## Search over biaxial strain in the (010) plane for a target band gap of AlGaSbP (Pmm2)

The task is to find the biaxial strain in the (010) plane at which the band gap of AlGaSbP (Pmm2) reaches 0.621 eV, within 0.020 eV. This is determined by calculations with r2SCAN in the unnamed plane-wave code. Only the settings -2, -1, 0, +1 and +2 % can be run.

Run 1 at +1 % gives 0.459 eV. The result falls short of the target. A second run at −1 %, needed to establish the direction, yields 0.631 eV. The deviation from the target is within the tolerance, which ends the search.